This entry seeks, among 8 films with (10-10) faces, one with an electron affinity of 0.8 eV, within 0.1 eV. The electron affinity is calculated for one candidate at a time with HSE06 in the unnamed plane-wave code. All structures were first relaxed with r2SCAN.

Below, the band gap of each candidate is given as found in earlier calculations.

| candidate | crystal structure | film | band gap (eV) |
|---|---|---|---|
| In6SbAs2P3(10-10) | P31m | 13.0 Å | 1.5 |
| CdCN2(10-10) | R-3m | 6.1 Å | 1.6 |
| GaIn5N6(10-10) | P31m | 10.4 Å | 1.3 |
| ThNa2F6(10-10) | P-62m | 15.6 Å | 8.5 |
| AlP(10-10) | wurtzite | 6.7 Å | 2.6 |
| MoBiF6(10-10) | R-3 | 4.9 Å | 3.2 |
| Ge(10-10) | P6_3/mmc | 3.5 Å, H-capped | 2.4 |
| Sc2InN3(10-10) | P-3m1 | 11.1 Å | 0.8 |

For films with (10-10) faces, earlier results show that the electron affinity is mostly smaller where the band gap is larger. This rule guides which candidate comes next.

The search opens with CdCN2(10-10), whose electron affinity comes out as 4.3 eV.

With the result too high, ThNa2F6(10-10) is chosen for its larger band gap of 8.5 eV. It returns 0.8 eV.

The search ends here, since this crystal meets the target of 0.8 eV.